The aim is to find the volume per atom that brings the pressure of GaN (rock salt) to -8.0 GPa with a tolerance of 1.0 GPa. Calculations are carried out at the revPBE+D4 level in VASP 6.6.1. The settings considered here are limited to 8.86, 8.862, 9.046, 9.047, 9.239, 9.416 and 9.6 Å³.

The first calculation, at 9.239 Å³, gives 0.7 GPa.

The present value is too high. Because a smaller volume means a higher pressure, the appropriate next setting is 9.6 Å³, and this yields -7.6 GPa.

As this matches -8.0 GPa within the tolerance, the procedure is complete after two runs.